The aim was to find, among 13 crystals that contain indium, one whose mean nearest-neighbour distance is 2.3844 Å to within 0.0400 Å, calculating candidates one after another with r2SCAN in the unnamed plane-wave code.

The table gives the known mean atomic mass of every candidate.

| candidate | mean atomic mass (u) |
|---|---|
| InAlN2 (P-3m1) | 42.45 |
| GaIn2As2P (P3m1) | 80.03 |
| CuInS2 (R3m) | 60.62 |
| InCd2AgSe4 (I-42m) | 95.42 |
| GaIn3P4 (Pm) | 67.26 |
| AlIn2BiAs2 (Cm) | 102.57 |
| GaIn3N4 (R3m) | 58.78 |
| AlGaIn2As4 (P-4m2) | 78.25 |
| In2Ag9Bi (P2/m) | 117.45 |
| AlGa3InP5 (R3m) | 50.58 |
| Ca3In2 (P4/mbm) | 69.97 |
| NaSrIn3P4 (P-43m) | 64.33 |
| InCuO (P-42m) | 64.79 |

Earlier results for crystals that contain indium show that those with a higher mean atomic mass mostly have a larger mean nearest-neighbour distance, which guides the choice among these candidates.

The first candidate is AlIn2BiAs2, whose mean nearest-neighbour distance comes out as 2.5828 Å. Since the result is too high, we chose InCd2AgSe4, whose mean atomic mass is lower at 95.42 u, and obtained 2.6245 Å. Against the rule of thumb, InCd2AgSe4 took the value further from the target, which shows that the mean atomic mass alone does not decide the outcome. The search went on. Since the result is too high, we chose GaIn2As2P, whose mean atomic mass is lower at 80.03 u, and obtained 2.5141 Å. The last two results, taken on a straight line, call for a mean atomic mass near 61.95 u, and the best match remaining, CuInS2 with 60.62 u, gives 2.3524 Å. This is within the tolerance, so the crystal sought has been found after four runs.